The aim was to find the thickness of a film with (11-20) faces that brings the mean nearest-neighbour distance of MoC (WC type) to 2.1106 Å, within 0.0030 Å. The calculations used PET-MAD-S 1.6 in UPET 0.3.1. The calculations are limited to 5.8, 7.3, 8.7 and 10.2 Å.

At 7.3 Å, the first calculation gave 2.1025 Å. The value was too low, but one run cannot show the direction. We therefore ran a second calculation at 5.8 Å and obtained 2.0722 Å. Reversing the direction, we ran next at 8.7 Å, which gave 2.1113 Å. This meets the tolerance. In total, the search required three runs.